Using VASP 6.6.1 with PBEsol, we search for the biaxial strain in the (001) plane that gives SmCo2Ge2 (I4/mmm) a volume per atom of 15.631 Å³, accepting any result within 0.020 Å³ of this value. Within the present set of calculations, the setting can take only the values -2.4, -1.6, -0.8 and 0 %, and values in between are not accessible.

Starting at 0 %, we obtain 15.868 Å³. As the current result is too high and stretching a crystal usually gives it more volume, the search continues on the side this indicates, with -0.8 %. That run gives 15.747 Å³.

Fitting a straight line to the last two results suggests a setting of about -1.57 %. The run at -1.6 %, which is closest to this estimate, gives 15.627 Å³. That is close enough to the target, so the search stops at this point, having taken three runs.